Which of 10 crystals that contain aluminium has a formation energy of −0.586 eV/atom, within a tolerance of 0.090 eV/atom? To answer this, the formation energy of individual candidates is calculated in turn with SevenNet-l3i5 in SevenNet 0.13.0.

Previous calculations have established the volume per atom of each candidate. The table below presents these values.

| candidate | structure | volume per atom (Å³) |
|---|---|---|
| Mg14AlSb | P-6m2 | 22.53 |
| Ga3AlAs4 | Pmm2 | 23.81 |
| BaTiAl2O6 | P4/mmm | 10.47 |
| Al2O3 | Ia-3 | 9.05 |
| ScAl3N4 | Cm | 11.54 |
| AlGaIn2S6 | R3 | 20.50 |
| BaTiAl2O6 | R32 | 11.06 |
| AlInP2 | Ima2 | 23.52 |
| MnAl4NiIr2 | Cmmm | 13.36 |
| GaAlP2 | P-4m2 | 20.82 |

Among crystals that contain aluminium, a larger volume per atom has generally been found to accompany a higher formation energy in earlier results. The selection of candidates is guided accordingly.

Starting with ScAl3N4, the calculated formation energy is −1.448 eV/atom.

The result is below the target, which points to a crystal with a larger volume per atom. For MnAl4NiIr2, with a volume per atom of 13.36 Å³, the value obtained is −0.718 eV/atom.

This value is too low, so a crystal with a larger volume per atom is considered next: AlGaIn2S6, whose volume per atom is 20.50 Å³. It gives −0.628 eV/atom.

With this result, the crystal sought has been found, the target of −0.586 eV/atom having been met after three runs.